### Which of the crystals of two elements meets a set density

Among 12 crystals of two elements, one with a density of 9.98 g/cm³, within 0.30 g/cm³, was sought. Candidates were calculated one after another with AM05 in VASP 6.6.1.

The mean atomic mass of each candidate was already known and is listed below.

```
candidate           mean atomic mass (u)
ZrS (rock salt)                     61.6
CdS (wurtzite)                      72.2
VS2 (CdI2 type)                     38.4
BaSi (Cmcm)                         82.7
InAs (zinc blende)                  94.9
ScGe (Cmcm)                         58.8
ZnCu (P4/mmm)                       64.5
SrMg2 (P6_3/mmc)                    45.4
LaS (rock salt)                     85.5
ZnS (P6_3mc)                        48.7
ScGa3 (Cu3Au type)                  63.5
Cu3Au (Cu3Au type)                  96.9
```

For crystals of two elements, earlier results indicated that the density was mostly higher when the mean atomic mass was higher. Candidates were picked on that basis.

1. Candidate 1, SrMg2, gave a density of 2.37 g/cm³.
2. The result lay below the target. The next candidate, Cu3Au, had a higher mean atomic mass (96.9 u) and gave 12.59 g/cm³.
3. A straight line through the two latest results set the target near a mean atomic mass of 83.7 u, so BaSi, at 82.7 u, was calculated next. It gave 4.48 g/cm³.
4. A linear estimate from the last two results placed the target near a mean atomic mass of 92.3 u. The closest candidate left was InAs, at 94.9 u, which gave 5.54 g/cm³.

The search ended without a match. Based on the results so far and the rule that guided the search, the wanted crystal was expected to have a mean atomic mass between 94.9 u and 96.9 u, but no untried candidate fell in that range. The closest result was that of Cu3Au, at 12.59 g/cm³.